Sought: the biaxial strain in the (111) plane that brings the strain normal to the plane of Hf3N4 (I-43d) to 2.111 %, within 0.200 %. Each run uses PET-MAD-S 1.6 in UPET. Runs are restricted to -2, -1, +1 and +2 %, and the search is confined to these settings.

Starting at +1 %, the result is −1.069 %.

It is known that a crystal that is stretched in a plane usually gets thinner across it. Because the current value is too low, the next run used −1 % and obtained 1.028 %.

Drawing a straight line through the last two results puts the target near −2.0 %. The run at −2 %, the nearest setting, gives 2.161 %.

That result is within the tolerance, and the search stops after three runs.